The task: find, among 9 crystals that contain lead, a crystal whose formation energy is −0.5423 eV/atom, within 0.0700 eV/atom. Each candidate gets its own PBE calculation in GPAW. We already know the mean atomic mass of every candidate, as the table shows.

| candidate | structure | mean atomic mass (u) |
|---|---|---|
| AlPb3 | P-6m2 | 162 |
| Ta6SnPb | Pm-3 | 176 |
| Na2CoPbO4 | C2/m | 47 |
| BaNi2SiPb | I4mm | 98 |
| CdOs4PbB4 | Cmmm | 112 |
| SnPb3TeSe3 | Cm | 138 |
| Li2In3Sn2Pb | Pmmm | 100 |
| Hf2Pb2N3F3 | Pmmm | 87 |
| Sr2SnPbO6 | P4/mmm | 60 |

Earlier results for crystals that contain lead show that those with a higher mean atomic mass mostly have a higher formation energy. We use this to guide the choice.

The first candidate is Li2In3Sn2Pb. It gives −0.1394 eV/atom.

The value is too high. Next comes Hf2Pb2N3F3, whose mean atomic mass of 87 u is lower, and it gives −1.4870 eV/atom.

Joining the last two results with a straight line, we expect the target near a mean atomic mass of 96 u. The nearest candidate left is BaNi2SiPb, with 98 u. It yields −0.3144 eV/atom.

The three runs do not produce a match. We expect the wanted crystal to have a mean atomic mass between 87 u and 98 u, based on the results so far and the guiding rule, yet no untried candidate falls between these values. The closest result remains −0.3144 eV/atom, for BaNi2SiPb.